The runs below search for the share of Ga replaced by In that gives Ga4SbAs2P (Pm) a lattice parameter b of 4.344 Å, allowing 0.010 Å either way. They were done with PBEsol in VASP. Calculations exist at 0, 25, 50, 75 and 100 %. Settings in between were not run.

A first run is made at 50 %. It gives 4.167 Å. Too low so far. A second point is needed to find the direction, and the run at 25 % gives 4.105 Å.

Since the result moved away from the target, a run is made at 100 % instead. It gives 4.343 Å. This is within the tolerance, and the search ends after three runs.